We look for the strain along [001] under uniaxial stress that gives AlRu (CsCl type) a volume per atom of 12.965 Å³, to within 0.009 Å³, using PET-OMAD-S in UPET. The setup allows runs at -4.5, -3, -1.5 and 0 % and at no other settings.

We begin with 0 %, which yields 13.154 Å³. So far the value is too high, and stretching a crystal usually gives it more volume. This points to -1.5 % as the next setting. It gives 13.093 Å³. A straight line through the last two runs reaches the target at about -4.6 %. The nearest available setting is -4.5 %, and it gives 12.965 Å³. The value is close enough to 12.965 Å³, so the search closes after three runs.

All runs so far appear here in order:

```
strain (%)  volume per atom (Å³)
0                         13.154
-1.5                      13.093
-4.5                      12.965
```